HfSnO4 (R-3m): adjusting pressure to reach a given maximum zone-centre phonon frequency without LO shift

I ask at which pressure the maximum zone-centre phonon frequency without LO shift of HfSnO4 (R-3m) reaches 566.41 cm⁻¹, within 1.00 cm⁻¹, and answer it with PBEsol calculations in VASP. I can only run calculations at the following settings: 0, 2.5, 5 and 7.5 GPa.

Beginning with 5 GPa, I get 574.47 cm⁻¹.

This lies too high, but from one point I cannot tell which way the setting should move. A second run at 2.5 GPa gives 565.72 cm⁻¹.

With this value inside the tolerance, the search is complete after two runs.

Interpolation between the runs puts exactly 566.41 cm⁻¹ at about 2.70 GPa.